Target: a density of 2.7 g/cm³ for MgO (Pm-3n), within 0.1 g/cm³. To get there, the share of Mg replaced by Zn is changed and each run is calculated in VASP 6.6.1 with PBE+D3(BJ). We can set up runs at 0, 16.7, 66.7, 83.3 and 100 % and at no other setting.

Starting at 100 %, the calculation gives 4.5 g/cm³. With the first run at the end of the range and the result too high, the search can only go one way. 83.3 % comes next and gives 4.2 g/cm³. The step helped but fell short. Next is 66.7 %, with 3.8 g/cm³. A straight line through the last two runs reaches the target at about 21 %. The nearest available setting is 16.7 %, which gives 2.7 g/cm³. Close enough to 2.7 g/cm³. Stopped after four runs.